Crystals that contain tellurium with a given elastic constant C13

Among 15 crystals that contain tellurium, one with an elastic constant C13 of 39.33 GPa within 1.00 GPa is sought. PET-OMat-S calculations in UPET treat one candidate at a time.

Earlier calculations provide the volume per atom for all candidates, as shown here.

```
candidate             volume per atom (Å³)
Ga2SnTe (I-42d)                     31.434
Mg3Cd2TeS4 (R3m)                    26.119
Sc4Te (P-42_1c)                     24.973
Zn3Hg3TeSe3S2 (P31m)                26.735
MnPb2TeSe2 (P3m1)                   28.160
MgZn2Hg2Te5 (I-4m2)                 33.393
Al2TeS (R-3m)                       21.275
Mg3CdTe3Se (P4/mmm)                 26.018
Na6SiTe (P-6m2)                     29.259
Zn5HgTeSe5 (P3m1)                   25.752
Al2TeSe4 (I4/m)                     28.564
Mn4GeTe5 (R-3m)                     24.850
Sn5TeSe2S2 (R-3m)                   27.515
MgHgTeSe (P3m1)                     31.913
CuPtTe2 (P4/mmm)                    21.278
```

The candidates are crystals that contain tellurium. Earlier results for crystals that contain tellurium indicate that a larger volume per atom mostly comes with a lower elastic constant C13, and this guides which candidate is tried. Starting with Zn5HgTeSe5, the calculated elastic constant C13 is 30.20 GPa. The next candidate, Al2TeS, has a smaller volume per atom of 21.275 Å³ and gives 38.90 GPa. This matches the target of 39.33 GPa within the tolerance, so the crystal is the one looked for.